# Biaxial strain in the (001) plane and the mean nearest-neighbour distance of GaB2N3 (Imm2)

The question addressed here is at which biaxial strain in the (001) plane the mean nearest-neighbour distance of GaB2N3 (Imm2) comes to 1.6149 Å within 0.0010 Å. Calculations with PBEsol in VASP 6.6.1 provide the answer. Runs can be carried out at -1.6, -0.8, 0, +0.8 and +1.6 %, and at no other setting.

At 0 %, the initial run gives 1.6208 Å. Physical reasoning fixes the next step. The present value is too high, and stretching a crystal usually moves its atoms apart, so the search continues with -0.8 %, giving 1.6155 Å. This value lies within the tolerance of the target, so the search stops here.